### Dependence of the minimum direct gap of Ba2TlPCl2 (P-6m2) on biaxial strain in the (0001) plane

For Ba2TlPCl2 (P-6m2), the biaxial strain in the (0001) plane was sought at which the minimum direct gap equalled 0.637 eV to within 0.020 eV. The minimum direct gap was calculated with r2SCAN using VASP 6.6.1. No settings other than 0, +1.5, +3 and +4.5 % could be used for the runs.

The search began at 0 %, where the result was 0.866 eV. Because the opening run sat at an extreme of the range and its result exceeded the target, the search continued from the one side left open. Setting +1.5 % was tried next and yielded 0.776 eV.

A straight line through the last two results reached the target at about +3.8 %. The nearest available setting was +4.5 %, which gave 0.598 eV. As the target was between the results obtained at +1.5 % and +4.5 %, the setting +3 % was tried next, giving 0.686 eV. The target of 0.637 eV lay between the results for the neighbouring settings +3 % and +4.5 %, but neither came within the tolerance. The closer of the two was +4.5 %, with 0.598 eV. A straight-line interpolation between the two results placed the target at about +3.8 %.